For Na2Se (antifluorite), the task is to find the pressure at which the lattice parameter a equals 6.643 Å to within 0.008 Å. The runs below are PBEsol calculations done in ABINIT 10.8.3. Keep in mind that the settings are fixed in advance. Only 0, 0.5, 1 and 2 GPa can be used.

We start at 0 GPa. This gives 6.793 Å. At this point the value is too high. It is known that pressure usually shortens the lattice parameters, so the search moves to 1 GPa. The result there is 6.709 Å. The last two runs define a straight line, which crosses the target at about 1.79 GPa. At 2 GPa, the nearest available setting, the result is 6.639 Å. With this result close enough to 6.643 Å, the search ends after three runs.

The table below lists all the runs described above, in the order in which they were carried out.

\begin{tabular}{lr}
\hline
pressure (GPa) & a (Å) \\
\hline
0 & 6.793 \\
1 & 6.709 \\
2 & 6.639 \\
\hline
\end{tabular}